**Choosing the thickness of a film with (10-10) faces at which NiPdSi (P-62m) attains a required density of states near the Fermi level**

This section looks for the thickness of a film with (10-10) faces at which the density of states near the Fermi level of NiPdSi (P-62m) comes to 0.29 states/eV per atom (to within 0.01 states/eV per atom). The calculations use PBE in CP2K 2026.2. Runs are possible at 5.3, 10.6, 15.9 and 21.2 Å and at no other settings.

We begin at 15.9 Å, which gives 0.31 states/eV per atom.

The value is too high. A single run cannot tell us in which direction to move, so we try 21.2 Å next, which gives 0.29 states/eV per atom. The result falls within the tolerance, so no further runs are needed. In all, two runs were made.